Which of the crystals that contain selenium reaches the wanted band gap?

Among 15 crystals that contain selenium, we look for a band gap of 2.518 eV within 0.100 eV, running PBEsol calculations in GPAW 26.7.0 with local orbitals for one candidate at a time. We relax the crystal structures with r2SCAN before these calculations. For every candidate, the mean atomic mass is known in advance. The table lists it.

| candidate | structure | mean atomic mass (u) |
|---|---|---|
| TeSe3 | Fmmm | 91.1 |
| Li2MgSnSe3S | Pc | 53.2 |
| ZnCu2GeSe4 | I-42m | 72.6 |
| LiGa2CuSe4 | I-4 | 65.7 |
| KNaH2SeS | Pm | 29.2 |
| TiGeSn2Se4S4 | C2 | 66.8 |
| GePbSb2TeSe4 | Cm | 107.4 |
| ZnCu2GeSe4 | I-4 | 72.6 |
| Cu2SiSe3 | Cc | 65.3 |
| MgHgSe2 | R3m | 95.7 |
| Ir3TeSe5 | Cm | 122.1 |
| Li2MgSnSe4 | Pc | 59.1 |
| Li2MgSnSe2S2 | Pc | 47.4 |
| MgZn3SeS3 | Pm | 49.4 |
| Si4Se7S | C2 | 58.1 |

Among crystals that contain selenium, a higher mean atomic mass mostly goes with a smaller band gap, according to earlier results. The search uses this to pick candidates.

For ZnCu2GeSe4 (I-42m), the first candidate, we get 0.000 eV. Too low. We therefore turn to KNaH2SeS, whose mean atomic mass is lower at 29.2 u, and obtain 2.494 eV. This crystal meets the criterion, and the search closes.